Number of layers as a means of setting the minimum direct gap of WTe2 (P6_3/mmc)

We seek the number of layers at which the minimum direct gap of WTe2 (P6_3/mmc) equals 0.919 eV to within 0.004 eV. The calculations use rVV10 as implemented in VASP 6.6.1. Runs are limited to 1, 2, 3 and 4 layers, and no intermediate settings are available.

We begin at 2 layers, which gives 0.955 eV. As the result is too high and the direction of change is not yet known, a second calculation follows at 1 layer. It yields 1.008 eV. The last step went the wrong way, so the next run is at 3 layers, on the other side. It gives 0.930 eV. Moving further in the same direction, to 4 layers, is the next step, since the last one was right but insufficient. It gives 0.920 eV. The result is within the tolerance of the target value, so no further runs are needed.